Finding the biaxial strain in the (110) plane that gives GaBi (zinc blende) a chosen density

I wanted to know at which biaxial strain in the (110) plane the density of GaBi (zinc blende) reaches 7.352 g/cm³, within 0.020 g/cm³. I answered this with calculations using PET-MAD-S 1.6 in UPET 0.3.1. Calculations are possible at -3, -2, -1 and 0 % only, and at no other setting.

A first calculation at 0 % gives 7.211 g/cm³.

The current value is too low. From physics, stretching a crystal usually lowers its density. The next setting is therefore -2 %, and there the value is 7.418 g/cm³.

The linear estimate from the last two runs is about -1.4 %. I used -1 %, the nearest setting available, and it gives 7.309 g/cm³.

I stopped without a setting that matches. The target, 7.352 g/cm³, falls between the results at -2 % and -1 %, which are adjacent, and neither is close enough. The nearest result belongs to -1 % and is 7.309 g/cm³. Joining the two results by a straight line, I estimate that 7.352 g/cm³ would be reached at about -1.4 %.